Finding the pressure that gives SrTiSeO2 (Pmm2) a chosen mean nearest-neighbour distance

At which pressure does the mean nearest-neighbour distance of SrTiSeO2 (Pmm2) reach 2.1453 Å, within 0.0010 Å? Calculations with LDA in the unnamed code answer this. Calculations are available only at the following settings: 0, 2.5, 5 and 7.5 GPa.

The first run, at 7.5 GPa, gives 2.1291 Å. The value so far is too low. Since pressure usually brings the atoms closer together, the next setting should lie on the side this indicates, so we try 2.5 GPa. It gives 2.1458 Å.

This lies close enough to the target, and we stop here. If we interpolate between the runs, exactly 2.1453 Å corresponds to about 2.65 GPa.